# Na2CO3 (C2/m): finding the biaxial strain in the (010) plane that gives the wanted mean nearest-neighbour distance

We want the mean nearest-neighbour distance of Na2CO3 (C2/m) to be 1.6703 Å, give or take 0.0009 Å. The setting we change is the biaxial strain in the (010) plane. Each run is a PET-MAD-S 1.6 calculation in UPET. Pick from -1, 0, +1 and +2 %. Those are the only settings we can run.

First run: at −1 %, we get 1.6531 Å. With the value too low, we look to what we know: stretching a crystal usually moves its atoms apart. This points to 0 %, which gives 1.6617 Å.

The linear estimate from the last two runs is about +1.0 %. The nearest setting is +1 %. There we get 1.6707 Å. This is close enough to the target of 1.6703 Å, and we stop after three runs.